It was to be found at which biaxial strain in the (001) plane the density of In2CdO4 (spinel) comes to 6.997 g/cm³, within 0.007 g/cm³. For this, calculations were run with PET-MAD-S 1.6 in UPET 0.3.1. No runs can be made at settings other than -1.5, -0.75, 0, +0.75 and +1.5 %.

A first run was made at -0.75 % and gave 6.976 g/cm³. The run so far gave a value that is too low, and stretching a crystal usually lowers its density. This points towards -1.5 %, which was run next and gave 7.011 g/cm³. No setting was found that meets the tolerance. The target of 6.997 g/cm³ lies between the results for the neighbouring settings -1.5 % and -0.75 %, but neither is close enough. The closest is -1.5 %, with 7.011 g/cm³. A straight line between the two results reaches the target at about -1.20 %.